At which thickness of a film with (100) faces does the electron affinity of HfO2 (P4_2/nmc) reach 1.809 eV, within 0.020 eV? This is determined here through PBEsol calculations in Quantum ESPRESSO. Only the settings 3.6, 5.3, 7.1 and 8.9 Å are accessible to the calculations.

Starting at 7.1 Å, the value obtained is 2.054 eV. Since the value is too high and the direction is not yet known, 8.9 Å is tried next. The result is 1.802 eV. The target is thereby reached within the tolerance, which ends the search after a total of two runs.